## Strain along [1-100] under uniaxial stress needed for a given transverse strain in Al2CS (R-3m)

Target: a transverse strain of 0.139 % ± 0.010 % for Al2CS (R-3m). Setting varied: strain along [1-100] under uniaxial stress. Method: PBE, run in VASP 6.6.1. The accessible settings are limited to -1, -0.5, +0.5 and +1 %.

First run: +1 %, giving −0.138 %. +0.5 % is chosen next, because the value is too low and a crystal that is stretched in one direction usually shrinks across it. It gives −0.070 %.

A straight line through the last two runs reaches the target at about −1.04 %. The nearest available setting is −1 %, which gives 0.146 %. This lies within the tolerance of the target, so no further run is needed. Total: three runs.

All runs described above, in the order they were made:

```
strain (%)  transverse strain (%)
1                          −0.138
0.5                        −0.070
−1                          0.146
```